## Determination of the share of Mo replaced by Cr at which WMoN2 (R3) attains a target density

For WMoN2 (R3), the share of Mo replaced by Cr giving a density of 12.66 g/cm³, with a tolerance of 0.04 g/cm³, was searched for. The calculations were carried out at the PET-OMat-S level using UPET. For this search, computations are limited to the settings 0, 33.3, 66.7 and 100 %.

Initially, 33.3 % was used, and 12.37 g/cm³ was obtained. The first value lies below the target. To establish which way to proceed, a second run was carried out at 66.7 %. The result was 12.12 g/cm³.

As the last step was in the wrong direction, 0 %, on the other side, was tried next. The result was 12.63 g/cm³. This lies within the tolerance, and the search is ended.